This report covers a search for the biaxial strain in the (001) plane that gives B2PN (P-4m2) a mean nearest-neighbour distance of 1.703 Å within 0.001 Å, based on PBEsol calculations in VASP. Runs can only be made at the following settings: -2.4, -1.6, -0.8 and 0 %.

At 0 %, the first calculation yields 1.728 Å. The result so far is too high, and stretching a crystal usually moves its atoms apart. On that basis the search continues with -1.6 %, which returns 1.712 Å. A straight line through the last two runs reaches the target at about -2.50 %. The nearest available setting, -2.4 %, gives 1.704 Å. That meets the target of 1.703 Å within the set tolerance, so no further runs are needed.